Among 11 crystals that contain magnesium, which one has a band gap of 4.80 eV, to within 0.20 eV? Candidates are calculated one after the other with r2SCAN+D3(BJ) in GPAW 26.7.0. The crystal structures used in these calculations had previously been relaxed with PBEsol. Each candidate is listed below together with its mean atomic mass, which is already known.

```
candidate      structure  mean atomic mass (u)
MgIn3         Cu3Au type                 92.19
MgBeCdS3            P3m1                 40.32
K2MgCl2F2         I4/mmm                 30.20
LiMgAlF6            P312                 19.14
Mg2SiO4           spinel                 20.10
SrMg2Sb2           P-3m1                 75.95
MgAl2Ga2CdO8        Imm2                 32.72
Mg3As2             P-3m1                 44.55
MgZnTe2              R3m                 86.22
SrMg2Bi2           P-3m1                110.84
MgGa4CdO8          F-43m                 38.83
```

In earlier results for crystals that contain magnesium, those with a higher mean atomic mass have mostly shown a smaller band gap. The search makes use of this relation when selecting candidates.

For SrMg2Sb2, the first crystal considered, the calculation gives 1.31 eV. Being below the target, this result points to a crystal with a lower mean atomic mass. MgAl2Ga2CdO8, whose mean atomic mass is 32.72 u, gives 3.43 eV. As the result is too low, a candidate with a lower mean atomic mass is taken next. For LiMgAlF6 (19.14 u), the calculation gives 8.82 eV. A linear estimate from the two most recent results puts the target near a mean atomic mass of 29.27 u. The nearest remaining candidate is K2MgCl2F2 (30.20 u), which yields 5.72 eV. After four runs, the workflow stops with no result in the required range. The selection rule, applied to the values computed so far, indicates a mean atomic mass between 30.20 u and 32.72 u for the wanted crystal. None of the candidates not yet computed lies in this range. The value closest to it is 5.72 eV, obtained for K2MgCl2F2.